# ZrTi3O8 (Cm): minimum direct gap controlled by biaxial strain in the (010) plane

Target: a minimum direct gap of 2.72 eV ± 0.01 eV for ZrTi3O8 (Cm). Setting varied: biaxial strain in the (010) plane. Method: PBEsol, run in SIESTA. The accessible settings are limited to 0, +1, +2 and +3 %.

The first run, at 0 %, gives 2.61 eV. Since the first run sat at one end of the range and came out too low, only the settings on the opposite side are left. +1 % is next and gives 2.65 eV. A straight line through the last two runs reaches the target at about +2.8 %. The nearest available setting is +3 %, which gives 2.78 eV. The last two runs give a linear estimate of about +2.1 %. At +2 %, the nearest available setting, the result is 2.72 eV. This matches the target of 2.72 eV within the tolerance, so the search ends after four runs.

Summary of all runs, in chronological order:

```
strain (%),minimum direct gap (eV)
0,2.61
1,2.65
3,2.78
2,2.72
```